## Which of the crystals that contain copper reaches a target formation energy

The target is a formation energy of −0.3136 eV/atom, with a tolerance of 0.0300 eV/atom. We compute candidates from 12 crystals that contain copper one after the other, using PBEsol in VASP 6.6.1. The mean atomic mass is already known for every candidate. The table lists it:

```
candidate      structure  mean atomic mass (u)
NiCuSn              P3m1                 80.32
Mn3Cu5Ag2         P4/mmm                 69.83
InCu2              P-3m1                 80.64
Al3Ni2Cu            Cmmm                 43.65
CdCu4HgSn2Te8       Amm2                114.09
Al2CoCu           Pmn2_1                 44.11
CuRh2S4           spinel                 56.80
Al2NiCuRu2          P4mm                 63.06
CuGeP2             I-42d                 49.53
TiCu2Ir            F-43m                 91.79
CuAu3             P4/mmm                163.61
Al6CoCu4Ir          P2/m                 55.60
```

Earlier results indicate that, among crystals that contain copper, the formation energy is mostly higher when the mean atomic mass is higher. We let this guide the search.

Candidate one is Mn3Cu5Ag2, which yields 0.2068 eV/atom. Since the result is too high, we go to a lower mean atomic mass: Al3Ni2Cu, at 43.65 u, gives −0.5423 eV/atom. The last two results define a line that meets the target at a mean atomic mass of roughly 51.64 u. We choose CuGeP2, with 49.53 u, and get −0.0519 eV/atom. The result lies above the target. We move to a lower mean atomic mass and choose Al2CoCu (44.11 u), which yields −0.3381 eV/atom. With its value inside the tolerance around the target of −0.3136 eV/atom, this crystal completes the search after four runs.